For Si3Sn2Pb3 (R3m), the volume per atom depends on the biaxial strain in the (0001) plane. This search finds the biaxial strain in the (0001) plane that gives a volume per atom of 31.0 Å³, within 0.1 Å³. The calculations are done with PET-MAD-S 1.6 in UPET. Calculations are restricted to the settings -2, -1, 0, +1 and +2 %.

The starting setting is 0 %. The calculated value there is 31.5 Å³. The value so far is too high. Since stretching a crystal usually gives it more volume, the next setting is taken from the side this points to. That setting is -1 %. It gives 31.1 Å³. The target of 31.0 Å³ is reached within the tolerance. The search stops after two runs.